We searched for the strain along [100] under uniaxial stress that brought the volume per atom of Ni9Sn2Sb (I4/mmm) to 13.05 Å³, within 0.01 Å³, using SevenNet-l3i5 calculations in SevenNet 0.13.0. The available settings were -3, -1.5, 0, +1.5 and +3 %, and no runs were made at other values.

A first run was made at 0 %. It gave 12.96 Å³. Because stretching a crystal usually gives it more volume, a value that was too low pointed towards +1.5 %. The run at +1.5 % gave 13.00 Å³. A linear estimate from the last two runs put the target at about +3.4 %, so we ran at +3 %, the closest setting available. It gave 13.05 Å³. This met the requirement, and no further runs were made.